## Determination of the strain along [001] under uniaxial stress that gave SiO2 (rutile) the wanted minimum direct gap

For SiO2 (rutile), the strain along [001] under uniaxial stress was sought at which the minimum direct gap equalled 4.631 eV to within 0.040 eV. All runs used PBEsol in Quantum ESPRESSO. Before these calculations, all structures were relaxed with PBE. Runs were possible only at -3, -1.5, 0, +1.5 and +3 %.

The search started at +1.5 %, which gave 4.828 eV.

This was too high. With only one run, the direction was not yet known, so a second run was made at 0 %. It gave 5.021 eV.

A straight line through the last two runs reached the target at about +3.0 %. The nearest available setting was +3 %, which gave 4.638 eV.

The tolerance was met, and the search ended here.